Using PBE in VASP, we searched for the strain along [001] under uniaxial stress giving a minimum direct gap of 1.86 eV for HfSiO4 (Cmmm), to within 0.01 eV. Only the settings -1.5, -0.75, 0, +0.75 and +1.5 % were accessible to the calculations.

The search began at 0 %, with a result of 1.83 eV.

Too low, with no direction known from one run: the next run was at -1.5 % and gave 1.78 eV.

A linear estimate from the last two runs put the target near +0.90 %, so we ran at +0.75 %, the closest setting available. It gave 1.86 eV.

It was within the tolerance, so the search stopped there.